Our task is to find the biaxial strain in the (110) plane at which CsCaCl3 (cubic perovskite) has an in-plane stress of -1.099 GPa, within 0.200 GPa. Calculations with PBE, run in the unnamed plane-wave code, will answer it. We can carry out runs at -3, -1.5, +1.5 and +3 % and at no other settings.

The first run, at +1.5 %, gives 0.626 GPa. So far the value is too high. Physics gives a clear hint here: more stretching needs more tensile stress. Following that hint, we move to -1.5 % and obtain -0.715 GPa. The last two points, joined by a straight line, reach the target at about -2.4 %. At -3 %, the nearest setting, the result is -1.535 GPa. No available setting meets the tolerance. The neighbours -3 % and -1.5 % bracket -1.099 GPa, yet both miss it by too much. The best we can offer is -1.5 %, which gives -0.715 GPa. Interpolating linearly between them puts the target at roughly -2.2 %.

Here are all the runs from this section, arranged in the order in which they were performed.

| strain (%) | in-plane stress (GPa) |
|---|---|
| 1.5 | 0.626 |
| -1.5 | -0.715 |
| -3 | -1.535 |